Biaxial strain in the (11-20) plane and the band gap of Se (P3_221)

This section asks one question. What biaxial strain in the (11-20) plane gives Se (P3_221) a band gap of 0.484 eV, within 0.010 eV? Runs with PBEsol+D3(BJ) in PySCF 2.15.1 settle it. All structures were first relaxed with PBE+D3(BJ). The calculations here used those structures. We can compute results at -2, -1, 0, +1 and +2 %, and at no other setting.

We start at +1 %. The result is 0.293 eV. This lies below the target. To learn which way to go, a second run follows at 0 %. It yields 0.373 eV.

Drawing a straight line through the last two results gives about -1.4 %. The run at -1 %, the nearest setting, yields 0.437 eV. The last two runs define a straight line. It meets the target near -1.7 %. The nearest setting we can use is -2 %, which gives 0.489 eV. This is within the tolerance, and the search ends.

All runs described above are listed here in order.

| strain (%) | band gap (eV) |
|---|---|
| 1 | 0.293 |
| 0 | 0.373 |
| -1 | 0.437 |
| -2 | 0.489 |